At what pressure does the volume per atom of BeSe (zinc blende) come to 15.823 Å³, within a tolerance of 0.090 Å³? This is settled by calculations at the GFN1-xTB level in tblite. Calculations are, however, available only at 0, 4, 8 and 12 GPa, so the answer must be drawn from these settings alone.

We begin at 0 GPa, which gives 17.012 Å³.

It is known that pressure lowers the volume per atom. As the result obtained so far is too high, the search moves accordingly to 8 GPa, where the value is 15.760 Å³.

With the target met to within the tolerance, nothing further is required.